Worked example: which thickness of a hydrogen-capped film with (10-10) faces yields the wanted minimum direct gap for SiGe (wurtzite)

Exercise: find the thickness of a hydrogen-capped film with (10-10) faces for which the minimum direct gap of SiGe (wurtzite) equals 0.61 eV to within 0.02 eV. We use PBEsol, as implemented in GPAW 26.7.0. The allowed settings are 6.8, 10.1, 13.5 and 16.9 Å, and no others.

At 16.9 Å, the calculation gives 0.54 eV.

A first result below the target at the outermost setting leaves only one direction open. The search therefore turns to 13.5 Å and finds 0.62 eV.

This is within the tolerance. The search ends here.